To find a density of 6.5 g/cm³ within 0.4 g/cm³ among 8 crystals of the WC type that contain nitrogen, the candidates are calculated one by one with r2SCAN in GPAW.

The following table gives the known mean atomic mass of every candidate.

```json
[
  {"candidate": "AlN", "mean atomic mass (u)": 20.49},
  {"candidate": "MoN", "mean atomic mass (u)": 54.98},
  {"candidate": "WN", "mean atomic mass (u)": 98.92},
  {"candidate": "GaN", "mean atomic mass (u)": 41.87},
  {"candidate": "NbN", "mean atomic mass (u)": 53.46},
  {"candidate": "HfN", "mean atomic mass (u)": 96.25},
  {"candidate": "TaN", "mean atomic mass (u)": 97.48},
  {"candidate": "TiN", "mean atomic mass (u)": 30.94}
]
```

Within crystals of the WC type that contain nitrogen, earlier results link a higher mean atomic mass to a higher density in most cases. The candidates are chosen accordingly. The search starts with MoN, whose density comes out as 9.1 g/cm³. This result is too high, so the next candidate has a lower mean atomic mass: GaN, with 41.87 u. It gives 7.0 g/cm³. A linear estimate from the last two results puts the target near a mean atomic mass of 38.75 u. The nearest remaining candidate is TiN (30.94 u), which yields 5.2 g/cm³. Taken together with the rule that guided the search, the results so far place the mean atomic mass of the wanted crystal between 30.94 u and 41.87 u. None of the untried candidates has a mean atomic mass in that interval, so the search ends here after three runs. The closest result was that of GaN, at 7.0 g/cm³.